The question here is what biaxial strain in the (001) plane brings the mean nearest-neighbour distance of TaNbGa6 (P4/mmm) to 2.767 Å, to within 0.006 Å. Calculations with r2SCAN in GPAW 26.7.0 answer it. Calculations were possible at -1.5, 0, +1.5 and +3 %, and at no other settings.

Run 1 at -1.5 % comes out at 2.642 Å. The value so far is too low. Since stretching a crystal usually moves its atoms apart, the next run goes to 0 %, which gives 2.683 Å.

A straight line through the last two runs reaches the target at about +3.1 %. The nearest available setting is +3 %, which gives 2.763 Å. Good enough. The search ends here, after three runs in total.

A summary of each run follows, listed in the order it was done.

```
strain (%)  mean nearest-neighbour distance (Å)
-1.5                                      2.642
0                                         2.683
3                                         2.763
```